We want the share of P replaced by Br that brings the maximum gap near the Fermi level of ZnSnP2 (I-42d) to 1.25 eV. A deviation of up to 0.05 eV is accepted. The runs use r2SCAN, in the unnamed plane-wave code. Bear in mind that the runs are limited to 0, 5, 12.5 and 25 %.

A first calculation at 5 % gives 0.70 eV.

That is too low. One run cannot show which way to go, so we try a second setting, at 0 %. It gives 1.25 eV.

This meets the target of 1.25 eV. We stop here.